Using MACE 0.3.16 with MACE-MPA-0+D3(BJ), we calculate the formation energy of 11 crystals that contain gallium one at a time, until one reaches -2.73 eV/atom within 0.06 eV/atom. Each candidate's mean atomic mass is known beforehand and given below.

| candidate | structure | mean atomic mass (u) |
|---|---|---|
| Al4Ga2As3P3 | Pm | 47 |
| AlGa5N6 | P31m | 38 |
| AlGaS3 | Pmn2_1 | 39 |
| GaIn3Sb4 | P-43m | 113 |
| Al2Ga4Sb3P3 | P-4m2 | 66 |
| ScGaO3 | R-3c | 33 |
| Al5GaAs4P2 | Cm | 47 |
| AlGa4InSb6 | Cm | 96 |
| GaBiO3 | cubic perovskite | 65 |
| Ga4TeSe2S | P3m1 | 75 |
| Ga4Se3S | P3m1 | 68 |

The choice is guided by earlier results for crystals that contain gallium: where the mean atomic mass is higher, the formation energy is mostly higher as well.

First up is GaIn3Sb4: -0.06 eV/atom. The value lies above the target. Next is ScGaO3, whose mean atomic mass of 33 u is lower, and it gives -2.77 eV/atom. ScGaO3 meets the target with -2.77 eV/atom, after two runs.